**Films that contain lead screened by electron affinity**

One candidate at a time, TPSS calculations in VASP 6.6.1 give the electron affinity of 8 films that contain lead until one reaches 2.7 eV, within 0.1 eV. Geometries were taken from PBEsol relaxations done before these calculations.

Earlier calculations give the band gap of each candidate:

```
candidate       crystal structure                     film  band gap (eV)
PbS(001)                rock salt                    8.9 Å          0.993
BaSn2PbS4(010)                  –  12 Å, Pb at the surface          1.876
Pb2SeS(110)                P4/mmm                    6.0 Å          1.438
SnPbSeS(11-20)                R3m                    8.4 Å          1.009
BaSnPbO4(001)                   –  13 Å, Pb at the surface          2.433
PbTe(001)               rock salt                    9.7 Å          0.890
Pb3SeS2(10-10)              P-3m1                   11.0 Å          0.854
CaPbTe2(11-20)               R-3m                    9.0 Å          1.542
```

For films that contain lead, a larger band gap has mostly come with a smaller electron affinity in earlier results, and the choice uses this.

The first candidate is PbS(001). Its electron affinity comes out as 3.4 eV.

Above target, so BaSn2PbS4(010) is chosen for its larger band gap of 1.876 eV. It yields 3.0 eV.

The last result is above the target, so the search moves to a larger band gap. BaSnPbO4(001), with 2.433 eV, gives 2.7 eV.

The search ends here, after three runs. This crystal is the one sought.